**A search over biaxial strain in the (10-10) plane for a chosen minimum optical phonon frequency of Si (P6_3/mmc)**

The aim was to find the biaxial strain in the (10-10) plane at which the minimum optical phonon frequency of Si (P6_3/mmc) reached 98.33 cm⁻¹, within 0.60 cm⁻¹. This was done with PBEsol calculations in GPAW. The calculations were restricted to the settings -1, -0.5, 0, +0.5 and +1 %, and no other values were accessible.

Starting at 0 %, the first result was 94.04 cm⁻¹. The value lay below the target, but one run did not indicate the direction of change. A second run at -1 % gave 86.77 cm⁻¹.

Drawing a straight line through the last two results placed the target near +0.59 %. The closest setting available was +0.5 %, and it gave 96.27 cm⁻¹. A linear estimate from the last two runs put the target at about +0.83 %, so the next run was made at the nearest available setting, +1 %. It gave 98.33 cm⁻¹. Since this fell within the tolerance, the search stopped after four runs.